Sought here is a crystal among 12 point defects in crystals that contain aluminium with a defect formation energy of 2.129 eV, within 0.200 eV. Values come from MACE-MPA-0+D3(BJ) in MACE, one candidate at a time. Listed below is the outward shift of the neighbours for each candidate, taken from earlier calculations.

\begin{tabular}{lrrr}
\hline
candidate & crystal structure & defect & mean outward shift of neighbours (Å) \\
\hline
Al3SbAsP & Cm & Al-on-Sb antisite, cell of 54 atoms & -0.09 \\
Al5HO8 & P6\_3mc & O vacancy (site 3 of 4), cell of 27 atoms & -0.11 \\
AlGa2P3 & C2/m & P vacancy (next to 3 Ga and 1 P), cell of 23 atoms & -0.24 \\
LaYAl2O6 & R32 & O vacancy (5-fold site), cell of 39 atoms & 0.08 \\
Sc3AlN4 & C2/m & Al vacancy, cell of 31 atoms & 0.18 \\
Al3In2Sb3As2 & Cm & Al vacancy (site 1 of 3), cell of 29 atoms & -0.30 \\
Cs2NaAlCl6 & Fm-3m & Cs vacancy, cell of 29 atoms & 0.07 \\
BaLaAlO4 & I4mm & Al vacancy, cell of 34 atoms & 0.21 \\
Al5AsP4 & R3m & P-on-Al antisite (site 2 of 5), cell of 70 atoms & -0.07 \\
Sc3AlInN5 & Cm & N vacancy (site 3 of 5), cell of 29 atoms & 0.09 \\
GaAlP2 & P3m1 & P vacancy (site 6 of 6), cell of 35 atoms & -0.37 \\
ScAl6GaN8 & C2/m & Al vacancy (site 2 of 3), cell of 47 atoms & 0.14 \\
\hline
\end{tabular}

For point defects in crystals that contain aluminium, a larger outward shift of the neighbours has mostly gone with a higher defect formation energy in earlier results. The choice is guided by that.

The first candidate is the Al vacancy in Al3In2Sb3As2, and its defect formation energy comes out as 1.738 eV.

Below target, so the search moves to a larger outward shift of the neighbours: the P vacancy in AlGa2P3 at −0.24 Å gives 2.194 eV.

The search ends here, after two runs: this crystal meets the target, 2.129 eV.